To find the strain along [0001] under uniaxial stress that brings the minimum direct gap of GaAs (wurtzite) to 0.833 eV (tolerance 0.020 eV), we ran a series of G0W0@PBE calculations in ABINIT. Each structure had been relaxed with PBEsol before the present calculations. Within this study, runs can be made at 0, +1.2, +2.4 and +3.6 % and at no other setting.

We started at 0 %, which gives 0.976 eV. +2.4 % was tried next, because the first run, made at the end of the range of settings, gave a value that was too high and left candidates on one side only. It gave 0.696 eV.

At +1.2 %, the setting closest to the linear estimate of +1.2 %, the result is 0.841 eV. With 0.841 eV at +1.2 %, the search ends after three runs.